### A search among crystals that contain yttrium for a given elastic constant C44

Which of 13 crystals that contain yttrium has an elastic constant C44 of 95.9 GPa, within 5.0 GPa? The elastic constant C44 is calculated for one candidate at a time with MACE-MPA-0 in MACE 0.3.16. Earlier calculations provide the mean nearest-neighbour distance of every candidate. The table shows them.

| candidate | structure | mean nearest-neighbour distance (Å) |
|---|---|---|
| Y3Sc2AlN6 | P3m1 | 2.301 |
| YBO3 | cubic perovskite | 1.896 |
| YZr2Hf | P3m1 | 3.185 |
| YAl2InO6 | P-3m1 | 1.951 |
| Y2Mg3Bi4 | P-43m | 3.022 |
| YScBi2O6 | R3 | 2.208 |
| KYMgN2 | P-4m2 | 2.403 |
| Y3Zn2Cu | P4/mmm | 3.056 |
| Y2Se2S | P-6m2 | 2.790 |
| YScInN3 | I4mm | 2.272 |
| Y2MnNiO6 | P-6m2 | 2.003 |
| CaYMg4 | F-43m | 3.227 |
| Y2ScAlO6 | P-6m2 | 2.027 |

Earlier results on crystals that contain yttrium give a trend. Where the mean nearest-neighbour distance is larger, the elastic constant C44 is mostly lower. The choice of candidate follows it.

The search starts with YZr2Hf. The result is 37.2 GPa. The value is too low. So the next pick is Y2Se2S, whose mean nearest-neighbour distance is smaller, at 2.790 Å. It gives 7.0 GPa. Against the rule of thumb, Y2Se2S moved the result further from the target. The mean nearest-neighbour distance alone does not settle it. The search continues. Since the result is too low, we move to YScBi2O6, whose mean nearest-neighbour distance of 2.208 Å is smaller. Its result is 49.4 GPa. That is too low. The next candidate has a smaller mean nearest-neighbour distance. It is YAl2InO6, at 1.951 Å, and it gives 123.4 GPa. A linear estimate from the last two results gives a mean nearest-neighbour distance of about 2.047 Å. The nearest remaining candidate is Y2ScAlO6, with 2.027 Å. Its result is 95.8 GPa. This is the crystal that was sought. The search ends.